The aim is to identify, among 14 crystals of space group I4/mmm, one with a longitudinal speed of sound of 4.8 km/s within 0.2 km/s, and to this end the candidates are calculated one at a time with PBEsol in VASP. As a starting point, the table below collects the mean nearest-neighbour distance of each candidate, as obtained in earlier calculations.

<table>
<tr><th>candidate</th><th>mean nearest-neighbour distance (Å)</th></tr>
<tr><td>Hf3C2N</td><td>2.275</td></tr>
<tr><td>HfTi2N3</td><td>2.089</td></tr>
<tr><td>KCuO</td><td>2.108</td></tr>
<tr><td>TiV2N3</td><td>2.018</td></tr>
<tr><td>SrAl4</td><td>2.780</td></tr>
<tr><td>Sr2Bi</td><td>3.402</td></tr>
<tr><td>Ti2Cd</td><td>2.799</td></tr>
<tr><td>Hf2Hg</td><td>3.017</td></tr>
<tr><td>Zr3C2N</td><td>2.309</td></tr>
<tr><td>Al2Os</td><td>2.603</td></tr>
<tr><td>Ti3C2N</td><td>2.122</td></tr>
<tr><td>Sc4InN5</td><td>2.222</td></tr>
<tr><td>Pb4TeSe2S</td><td>3.001</td></tr>
<tr><td>SrFe2As2</td><td>2.476</td></tr>
</table>

Earlier results for crystals of space group I4/mmm show that those with a larger mean nearest-neighbour distance mostly have a lower longitudinal speed of sound, and this trend guides the choice of candidates. The search begins with Zr3C2N, whose longitudinal speed of sound comes out as 8.4 km/s. The result lies above the target, so the next candidate should have a larger mean nearest-neighbour distance. This is Hf2Hg, whose mean nearest-neighbour distance is 3.017 Å, and it yields 3.6 km/s. A linear estimate from the two latest results gives a mean nearest-neighbour distance of about 2.840 Å for the target, and Ti2Cd, which at 2.799 Å comes nearest among the remaining crystals, gives 4.8 km/s. This time the result, 4.8 km/s for Ti2Cd, meets the target, and three runs were needed in all.